## Finding the thickness of a film with (110) faces at which AlRh (CsCl type) has the wanted density of states near the Fermi level

The question for AlRh (CsCl type) is at which thickness of a film with (110) faces its density of states near the Fermi level reaches 0.42 states/eV per atom, within 0.01 states/eV per atom. We answer it with PBE calculations in Quantum ESPRESSO. We can run the calculation at 4.2, 8.5, 12.7 and 17 Å, but not at settings between these values.

At 4.2 Å, the starting point, the result is 0.58 states/eV per atom. The first run already used the setting at the end of the range, and its value came out too high. Only settings on one side remain, so the next run used 12.7 Å, which gave 0.33 states/eV per atom. With the target lying between the results at 4.2 Å and 12.7 Å, the next setting is 8.5 Å, and it yields 0.42 states/eV per atom. This lies close enough to the target value of 0.42 states/eV per atom, so no further runs are needed.